# Screening films with (100) faces by ionisation energy

Using r2SCAN+rVV10 in the unnamed code, we calculate the ionisation energy of 12 films with (100) faces one at a time until one reaches 7.505 eV, within 0.100 eV. The calculations start from crystal structures that PBEsol has already relaxed. Previous calculations supply the band gap for all candidates, which the table shows.

| candidate | crystal structure | film | band gap (eV) |
|---|---|---|---|
| Ga5Sb3AsN(100) | – | 8 Å, N at the surface | 1.0 |
| AlIn2Cu3O6(100) | C2/m | 5.1 Å | 1.3 |
| Ga5Sb3AsP(100) | – | 8 Å, P at the surface | 1.0 |
| SiGeN2O(100) | P2_1 | 9.6 Å | 3.4 |
| Al3Ga2Sb5(100) | C2 | 19.4 Å | 0.6 |
| TaCrO4(100) | Pmn2_1 | 9.1 Å | 1.0 |
| Mg4ZnO5(100) | C2/m | 4.3 Å | 0.9 |
| SrYCoO4(100) | I4mm | 7.4 Å | 0.3 |
| Zr3S2O4(100) | – | 8 Å, S at the surface | 1.7 |
| NaLiAl2Se4(100) | C222_1 | 9.1 Å | 1.4 |
| TiVO4(100) | P-42_1m | 9.1 Å | 0.3 |
| HfO2(100) | Pca2_1 | 7.8 Å | 4.5 |

For films with (100) faces, earlier results link a larger band gap to a higher ionisation energy in most cases. We let this steer the search.

Our first choice, NaLiAl2Se4(100), yields 5.043 eV.

That is too low, so we turn to a crystal with a larger band gap: HfO2(100), with 4.5 eV. It gives 7.529 eV.

That value matches the target, 7.505 eV, and the search ends after two runs.